Calculations with PET-OMAD-S, performed in UPET 0.3.1, are used to determine the pressure at which TiO2 (I4_1/amd) attains a mean nearest-neighbour distance of 1.915 Å, to within 0.001 Å. The set of settings at which calculations were possible is limited to 0, 1.5, 3 and 4.5 GPa.

A first run is made at 1.5 GPa, giving 1.922 Å. The search has so far produced a value that is too high. As pressure usually brings the atoms closer together, the next run is made at 4.5 GPa, which returns 1.914 Å. With this result inside the tolerance, the search is complete after two runs. An interpolation between the runs places the exact value of 1.915 Å at approximately 4.12 GPa.